## Screening crystals of space group Fm-3m that contain lead for a wanted value of the mean nearest-neighbour distance

The mean nearest-neighbour distance is to be calculated with SevenNet-l3i5 in SevenNet, one crystal at a time, until one of 13 crystals of space group Fm-3m that contain lead is found with a value of 3.002 Å, within 0.006 Å.

For every candidate, the mean atomic mass is known in advance:

| candidate | mean atomic mass (u) |
|---|---|
| SrTa2PbO6 | 75.3 |
| SrHf2PbO6 | 74.8 |
| NaRePb2O6 | 72.0 |
| TaPb2BiO6 | 90.0 |
| YNbPb2O6 | 69.2 |
| SrIrPb2O6 | 79.0 |
| Sr2TiPbO6 | 52.6 |
| HfRuPb2O6 | 79.0 |
| Ag3Pb | 132.7 |
| Ba2HfPbO6 | 75.6 |
| Sr2GePbO6 | 55.1 |
| TaPb2SbO6 | 81.3 |
| TaRuPb2O6 | 79.2 |

A guide for the search comes from earlier results for crystals of space group Fm-3m that contain lead. Within this group, a higher mean atomic mass mostly goes with a larger mean nearest-neighbour distance.

Starting with HfRuPb2O6, the calculated mean nearest-neighbour distance is 2.180 Å.

The result lies below the target, which points to a higher mean atomic mass. The next candidate is Ag3Pb, with 132.7 u, and it gives 3.004 Å.

This crystal is the one that was looked for, so the search ends here.